We look for a crystal with a maximum atomic spin moment of 6.567 μB, give or take 0.006 μB, among 8 crystals that contain europium. The calculations use LDA in the unnamed plane-wave code and are done for one candidate at a time.

The table below lists the volume per atom for each candidate, taken from earlier calculations.

```
candidate            volume per atom (Å³)
EuRu4P12 (Im-3)                    14.897
SrEuTi2O6 (I-42m)                  11.303
SrEuCuO4 (I4mm)                    11.935
EuTi2PbO6 (I-42m)                  11.467
EuMg2Cu9 (P6_3/mmc)                13.679
BaEuTi2O6 (I-42m)                  11.731
EuTiO3 (I4/mcm)                    11.210
CaEuTi2O6 (I-42m)                  10.959
```

For crystals that contain europium, earlier results suggest that the maximum atomic spin moment tends to be larger when the volume per atom is larger. We let this guide the search.

A calculation for CaEuTi2O6 comes first and yields 6.414 μB. The result is below the target. The next candidate should have a larger volume per atom, so we take BaEuTi2O6 (11.731 Å³) and obtain 6.494 μB. We are below the target, so we move to SrEuCuO4, with a larger volume per atom of 11.935 Å³. Its result is 6.044 μB. Here the guide fails, since SrEuCuO4 moved away from the target. The volume per atom is only part of the story, so we keep searching. Since the value is too low, we look for a larger volume per atom. EuRu4P12, at 14.897 Å³, gives 6.564 μB. We have found the crystal we were looking for, which ends the search.